We ask at which pressure the maximum zone-centre phonon frequency without LO shift of Ba3P (P6_3/mcm) reaches 272 cm⁻¹, within 1 cm⁻¹, and answer this with calculations using r2SCAN in VASP. Only the settings 0, 2, 4 and 6 GPa enter the calculations, so the answer must come from among them.

We begin at 0 GPa and obtain 255 cm⁻¹.

With the first run at the edge of the range and its value too low, every remaining candidate lies on one side. The search turns to 4 GPa and obtains 272 cm⁻¹.

This is within the tolerance of the target value, so the search ends.